### The maximum zone-centre phonon frequency without LO shift of crystals of space group P4/mmm that contain bromine and the closest match to a target

Which of 13 crystals of space group P4/mmm that contain bromine has a maximum zone-centre phonon frequency without LO shift of 82 cm⁻¹, within 20 cm⁻¹? The maximum zone-centre phonon frequency without LO shift is calculated with PET-OMAD-S in UPET, one candidate at a time. Known values of the mean atomic mass for all candidates:

```
candidate   mean atomic mass (u)
Cs2ScCuBr6                 85.37
Cs3I2Br                   122.07
K2IBr                      71.25
Mg2GePBr3                  55.99
NaLiBr2                    47.43
Cs2CuAsBr6                 88.37
CsCdIBr2                  106.41
Sr2CuCBr                   66.14
Tl2IBr                    153.89
Na3I2Br                    67.11
Sr2AgCBr                   75.01
MgZr2BrN3                  46.95
Cs2CuSbBr6                 93.05
```

Among crystals of space group P4/mmm that contain bromine, a higher mean atomic mass has mostly gone with a lower maximum zone-centre phonon frequency without LO shift in earlier results, and the search uses this as a guide.

The search starts with Sr2AgCBr, which gives 656 cm⁻¹. The result is too high. A crystal with a higher mean atomic mass follows, Tl2IBr at 153.89 u, and gives 65 cm⁻¹. This is the crystal that was looked for, and the search stops here.